Formation energy among crystals of space group P-4

Which of 10 crystals of space group P-4 has a formation energy of −0.81 eV/atom, within 0.10 eV/atom? The formation energy is calculated with PBEsol in VASP, one candidate at a time.

Earlier calculations give the volume per atom for every candidate, as shown in the following table.

```json
[
  {"candidate": "Ti3SnTe8", "volume per atom (Å³)": 27.4},
  {"candidate": "TaNb2AsO10", "volume per atom (Å³)": 13.2},
  {"candidate": "Ta3VS10", "volume per atom (Å³)": 22.2},
  {"candidate": "Ta3VSe10", "volume per atom (Å³)": 25.3},
  {"candidate": "Ti3SnO8", "volume per atom (Å³)": 24.3},
  {"candidate": "Ti3SnS8", "volume per atom (Å³)": 24.8},
  {"candidate": "La2Y2Sc3AlO12", "volume per atom (Å³)": 12.0},
  {"candidate": "Ti3SnSe8", "volume per atom (Å³)": 27.5},
  {"candidate": "AlCuSeS", "volume per atom (Å³)": 19.6},
  {"candidate": "TiSi3O8", "volume per atom (Å³)": 17.4}
]
```

Among crystals of space group P-4, a larger volume per atom has mostly gone with a higher formation energy in earlier results, and the search uses this as a guide.

The first candidate is Ta3VSe10, with a formation energy of −0.33 eV/atom. Above the target, the search moves to a smaller volume per atom and takes Ta3VS10 (22.2 Å³). This gives −0.60 eV/atom. A straight line through the last two results puts the target at a volume per atom of about 19.8 Å³. Of the remaining candidates, AlCuSeS comes nearest (19.6 Å³) and gives −0.71 eV/atom. The crystal matches the target value −0.81 eV/atom within the tolerance, which ends the search.